Among 9 crystals that contain cadmium, one with a minimum direct gap of 0.815 eV (tolerance 0.060 eV) is sought. Candidates are calculated one after the other with HSE06 in VASP. These calculations start from structures that had previously been relaxed with PBE.

For all candidates, the mean atomic mass is known in advance. The values are as follows.

```
candidate   structure  mean atomic mass (u)
BeCdSeS          P3m1                  58.1
Cd2TeSe           R3m                 107.8
HgCdTe2         P-4m2                 142.1
HgCdSe2          P3m1                 117.7
Cd6TeSe2S3       P3m1                  88.0
CdHgPCl          P3m1                  94.9
Cd2HgTe3         C222                 134.7
ZrCdSeC          P3m1                  73.7
Be4CdSe5        I-4m2                  54.3
```

The choice of candidates is guided by earlier results for crystals that contain cadmium, in which a higher mean atomic mass mostly came with a smaller minimum direct gap.

The first candidate is Be4CdSe5, and its minimum direct gap comes out as 3.248 eV. This is too high, so a crystal with a higher mean atomic mass is next: Cd2HgTe3, whose mean atomic mass is 134.7 u. It gives 0.778 eV. The search is complete after two runs, with this crystal as the result.